We seek the pressure that brings the mean nearest-neighbour distance of In4SeS5 (C2) to 2.5711 Å, within 0.0020 Å, using PBE calculations in GPAW. Runs can be made only at 0, 1, 2 and 4 GPa.

First result, at 1 GPa, is 2.5820 Å. The value so far is too high. Since pressure usually brings the atoms closer together, the next setting is 4 GPa, on the side this indicates. It gives 2.5487 Å. Estimate (straight line, last two runs): 2.0 GPa. Available setting closest to it: 2 GPa, with 2.5702 Å. This is close enough to the target, and the search ends here after three runs.